Adjustment of strain along [100] under uniaxial stress to a target density in CoNiCu2 (Pmm2)

Calculations with PBE, carried out in Quantum ESPRESSO, are used to find the strain along [100] under uniaxial stress at which CoNiCu2 (Pmm2) has a density of 8.908 g/cm³, to within 0.004 g/cm³. At settings other than -1, 0, +1 and +2 %, no runs could be done.

A first run is made at 0 %. It gives 8.941 g/cm³. The current result is too high, and stretching a crystal usually lowers its density. This fixes the side on which the next setting is chosen. At +2 % the calculation gives 8.889 g/cm³.

A straight line through the last two runs reaches the target at about +1.3 %. The nearest available setting is +1 %, which gives 8.909 g/cm³. This lies within the tolerance, and the search ends after three runs.